Goal: a density of 2.198 g/cm³ ± 0.040 g/cm³ for AlF3 (ReO3 type), by varying the share of F replaced by Cl. Calculations: r2SCAN, VASP. The calculations can be run at 0, 16.7, 50, 83.3 and 100 % and at no other setting.

First, at 83.3 %, the result is 2.329 g/cm³. Too high, so a probe at 16.7 % follows and gives 2.878 g/cm³. A straight line through the last two runs reaches the target near 99 %. The nearest available setting, 100 %, gives 2.210 g/cm³. This is within the tolerance of the target, so the search ends.